What thickness of a film with (110) faces puts the band gap of PbSe (rock salt) at 0.749 eV? Within 0.050 eV is good enough. We try settings one by one with PBEsol in VASP. Runs are possible at 4.4, 8.7, 13.1 and 17.5 Å. That's the full list.

We start at 8.7 Å. That gives 1.018 eV. We're above the target. Which way to move? One run can't say. So we try 4.4 Å, and get 1.526 eV. That moved us away from the target. So next is 13.1 Å, on the other side. We get 0.738 eV. That is within the tolerance. We stop here.